Target: transverse strain of 0.20 % for AlN (rock salt), within 0.04 %. Setting to vary: strain along [001] under uniaxial stress. Calculations with PBEsol in ABINIT. The available settings are -1.5, -0.75, +0.75 and +1.5 %. Nothing in between can be run.

First calculation at +1.5 % gives -0.38 %.

So far the value is too low. We know that a crystal that is stretched in one direction usually shrinks across it. That points to +0.75 %, which gives -0.19 %.

By a straight line through the last two points, the target lies at about -0.79 %. The run at -0.75 %, the closest setting available, gives 0.20 %.

This is within the tolerance of the target. The search ends.